Searching crystals that contain silicon for a given Debye temperature

We are looking among 12 crystals that contain silicon for one with a Debye temperature of 502 K, give or take 30 K. Each candidate is calculated separately with PBE in GPAW 26.7.0. For each candidate, the mean nearest-neighbour distance is already known from earlier calculations, as listed here.

| candidate | structure | mean nearest-neighbour distance (Å) |
|---|---|---|
| MgZnSiO4 | Imma | 1.81 |
| SiGe2 | P3m1 | 2.44 |
| Si3GeC4 | P-43m | 1.92 |
| SiC | P6_3mc | 1.90 |
| Si4GeSn | I-4m2 | 2.44 |
| FeSi2 | P4/mmm | 2.35 |
| SiGe3 | P-4m2 | 2.45 |
| SiSeS | I2_12_12_1 | 2.21 |
| Si2Ge5C | P-42m | 2.24 |
| SiO2 | rutile | 1.78 |
| Si2Ge | I4_1/amd | 2.39 |
| SiGe7 | P-43m | 2.46 |

For crystals that contain silicon, earlier results point to a pattern: when the mean nearest-neighbour distance is larger, the Debye temperature is mostly lower. We choose candidates with that in mind. The first calculation, for FeSi2, gives a Debye temperature of 704 K. Since that is too high, we choose SiGe3, with a larger mean nearest-neighbour distance of 2.45 Å, and obtain 391 K. Drawing a line through the last two points, the target sits near a mean nearest-neighbour distance of 2.41 Å. Si2Ge comes closest with 2.39 Å and gives 493 K. So this crystal is the one we were looking for.